## Finding the pressure that gives Al2FeRu (P4/mmm) a chosen density

The question is at which pressure the density of Al2FeRu (P4/mmm) reaches 7.043 g/cm³. A tolerance of 0.010 g/cm³ is allowed. Calculations with SevenNet-0 in SevenNet 0.13.0 answer it. The available settings are 0, 2, 4 and 6 GPa. No others can be used.

At 0 GPa, the first run yields 6.812 g/cm³. The value so far is too low. We know that pressure raises the density. The next setting is therefore 4 GPa. It gives 6.971 g/cm³. From the last two runs, a straight line gives about 5.8 GPa. We take 6 GPa, the nearest setting. It returns 7.042 g/cm³. This is close enough. The search is complete after three runs.